**Searching among crystals of space group P6/mmm for a prescribed longitudinal speed of sound**

There are 11 crystals of space group P6/mmm to choose from, and the aim is a longitudinal speed of sound of 3.904 km/s, within 0.100 km/s. Each candidate's longitudinal speed of sound is computed separately at the PET-MAD-S 1.6 level in UPET. The mean atomic mass is already known for every candidate and is listed in the following table.

| candidate | mean atomic mass (u) |
|---|---|
| WO3 | 58.0 |
| WSe3 | 105.2 |
| Ta4Al3 | 115.0 |
| Ta4Cu3 | 130.6 |
| WS3 | 70.0 |
| Ti4Al3 | 38.9 |
| Ti | 47.9 |
| LaIr3Pb2 | 188.3 |
| NbAl2 | 49.0 |
| YB2 | 36.8 |
| NaZn3Al | 49.2 |

Earlier results for crystals of space group P6/mmm show that those with a higher mean atomic mass mostly have a lower longitudinal speed of sound, and this guides the choice of candidate.

1. The first candidate is WS3, whose longitudinal speed of sound comes out at 5.654 km/s.
2. The value lies above the target, and Ta4Cu3, whose mean atomic mass of 130.6 u is higher, is tried next. The result is 4.702 km/s.
3. The two most recent results, taken as lying on a straight line, indicate a mean atomic mass of approximately 181.4 u. LaIr3Pb2, with 188.3 u, is closest to this and yields 3.939 km/s.

The result agrees with the target of 3.904 km/s to within the tolerance, so this crystal is the one required.